## Formation energy of crystals that contain gallium: search for a set value

Task: among 9 crystals that contain gallium, find one with a formation energy of -0.6071 eV/atom (tolerance 0.0800 eV/atom). Method: PBE, in CP2K, one candidate per run. The volume per atom of each candidate is known from earlier calculations:

| candidate | structure | volume per atom (Å³) |
|---|---|---|
| GaAlSb2 | Ima2 | 30.40 |
| GaIn2Sb3 | I-4m2 | 34.72 |
| Ga2In2SbP3 | Cmm2 | 26.05 |
| AlGaO3 | R3c | 9.42 |
| Al4GaHgSe8 | F-43m | 23.68 |
| ScGa3O6 | Cm | 11.66 |
| Al2GaInNi4 | Pmmm | 13.17 |
| Zr2GaSi3 | C2/m | 17.25 |
| AlGaIn2N4 | Pm | 13.70 |

Earlier results for crystals that contain gallium show that those with a larger volume per atom mostly have a higher formation energy. This guides the choice among the candidates.

1. For GaAlSb2, the first candidate, the formation energy is -0.1837 eV/atom.
2. Above the target, so the choice moves to a smaller volume per atom. Ga2In2SbP3 (26.05 Å³) gives -0.2461 eV/atom.
3. The result exceeds the target. Next: Al4GaHgSe8, whose volume per atom is smaller (23.68 Å³). Result: -0.6835 eV/atom.

This meets the target of -0.6071 eV/atom, so the search ends with this crystal.